This entry records a search for the pressure at which Li2NbBiSe6 (R-3) attains a lattice parameter c of 19.148 Å to within 0.030 Å, using PBEsol in CP2K 2026.2. For this question the available runs cover 0, 1.5, 3 and 6 GPa only.

The opening run is made at 0 GPa and comes out at 19.449 Å. The value so far is too high, and since pressure usually shortens the lattice parameters, the next setting to try is 1.5 GPa, which gives 19.319 Å.

A straight line through the last two runs reaches the target at about 3.5 GPa. The nearest available setting is 3 GPa, which gives 19.154 Å. This result lies within the tolerance, and the search ends.